Among 9 crystals of space group P31m that contain nitrogen, which one has a band gap of 1.6 eV? The tolerance is 0.1 eV. Candidates are calculated one after another with PBEsol in VASP. Earlier calculations give the volume per atom for every candidate. The following table lists them.

```
candidate      volume per atom (Å³)
Al3Ga3As5N                   20.122
ScAl2Ga3N6                   11.475
AlB5N6                        6.552
Sc3AlIn2N6                   13.783
Al2Ga3InSb3N3                19.618
AlIn2B3N6                     9.619
Al6P5N                       18.310
Al2Ga3SbAs3N3                16.883
Mg3Si2GeP3N3                 16.028
```

For crystals of space group P31m that contain nitrogen, earlier results link the volume per atom and the band gap. Where the volume per atom is larger, the band gap is mostly smaller. This guides the selection. The first candidate is Al6P5N. Its band gap comes out as 1.4 eV. Too low, so we move to a smaller volume per atom. The candidate is Mg3Si2GeP3N3, at 16.028 Å³. The calculation yields 1.6 eV. The tolerance is met by this crystal. The search took two runs in total.